# Selection from films that contain tungsten by surface energy

The task is to find, among 12 films that contain tungsten, a crystal with a surface energy of 2.99 J/m², within 0.06 J/m². Candidates are calculated one at a time with PET-OMat-S in UPET.

The table lists the mean nearest-neighbour distance of the candidates, as obtained in earlier calculations.

| candidate | crystal structure | film | mean nearest-neighbour distance (Å) |
|---|---|---|---|
| WSi2(101) | I4/mmm | 11.9 Å | 2.583 |
| RuWO4(100) | P-42_1m | 9.5 Å | 1.939 |
| TaWMoP3(11-20) | P3m1 | 9.7 Å | 2.443 |
| WP(100) | Pnma | 5.8 Å | 2.454 |
| TaW2(010) | Fmmm | 6.9 Å | 2.740 |
| TiW4(110) | C2/m | 8.4 Å | 2.601 |
| W2Mo(010) | Fmmm | 4.5 Å | 2.591 |
| NbW3(010) | Cmmm | 6.8 Å | 2.722 |
| TiWN2(10-10) | P-3m1 | 4.9 Å | 2.069 |
| WGe(001) | P2_13 | 7.5 Å | 2.553 |
| WMoSi3Ge(110) | P4mm | 9.1 Å | 2.557 |
| TiWPC(11-20) | R3m | 7.8 Å | 2.180 |

Earlier results for films that contain tungsten show that a larger mean nearest-neighbour distance mostly comes with a higher surface energy. This trend guides the choice of candidates.

Candidate 1 is RuWO4(100), and the result is 1.50 J/m². Too low. Moving to a larger mean nearest-neighbour distance, the next candidate is WGe(001) (2.553 Å), with a result of 1.66 J/m². The result is too low. The next candidate, TaW2(010), has a larger mean nearest-neighbour distance (2.740 Å) and gives 2.97 J/m². The search ends here, since this crystal meets the target within the tolerance.